Finding a crystal with a chosen minimum optical phonon frequency among crystals of space group R3

We have 12 crystals of space group R3. We want one with a minimum optical phonon frequency of 185.07 cm⁻¹, give or take 5.00 cm⁻¹. Each candidate is calculated in turn with PET-OMat-S in UPET.

Previous calculations already give one property for each candidate. That property is the bulk modulus. The table shows it.

```
candidate,bulk modulus (GPa)
Co3PdSi4,199.2
TaWMoP3,206.9
ScAl5N6,175.5
Li2IrMoO6,153.3
Al4NiAg3,101.9
Si5SnC6,190.2
Al3GaS6,92.2
Mg2SiGeO6,174.9
Zr3Nb3SnSb,111.9
TiCr3O6,165.5
YCr2BiO6,147.7
LaFe2SbO6,99.5
```

The trend holds within crystals of space group R3. Earlier results link a higher bulk modulus to a higher minimum optical phonon frequency in most cases. So the bulk modulus guides the choice.

1. We start with Al4NiAg3. The result is 75.29 cm⁻¹.
2. We are below the target. We pick a crystal with a higher bulk modulus. That is Si5SnC6, with 190.2 GPa, and it gives 188.16 cm⁻¹.

This is the crystal we were looking for. Its result matches the target, 185.07 cm⁻¹.